Screening crystals that contain tantalum for a target formation energy

This search looks for a formation energy of -1.12 eV/atom, within 0.07 eV/atom, among 14 crystals that contain tantalum. Each candidate is calculated in turn, using r2SCAN in GPAW.

The table lists the mean atomic mass of each candidate. These values are already known.

| candidate | structure | mean atomic mass (u) |
|---|---|---|
| Ti3Ta2NbC6 | P2/m | 56 |
| TaNb5As3P3 | Cm | 80 |
| Ta6InSn | Pm-3 | 165 |
| TaNbAs2 | Imm2 | 106 |
| TaPb2BiO6 | P4/mmm | 90 |
| Ta2VMoO6 | R3 | 60 |
| TaNb3C4 | C2/m | 63 |
| Na3TaS4 | I-43m | 47 |
| TiTaNbRu3 | Amm2 | 104 |
| TaW5N6 | P3m1 | 99 |
| TaNb3P4 | Cm | 73 |
| TaPb2BiO6 | R-3 | 90 |
| TaNb4N5 | P-6m2 | 62 |
| Ta3NbB4 | Pm-3m | 85 |

Among crystals that contain tantalum, a higher mean atomic mass mostly goes with a higher formation energy. Earlier results show this, and the search uses it.

Candidate 1 is Ta2VMoO6, with a result of -2.34 eV/atom. The result is below the target. Next is TiTaNbRu3, whose mean atomic mass is higher, at 104 u. It gives -0.48 eV/atom. Above the target, so we move to a lower mean atomic mass. TaNb3P4 has 73 u and gives -1.09 eV/atom. This crystal is the match. The search took three runs.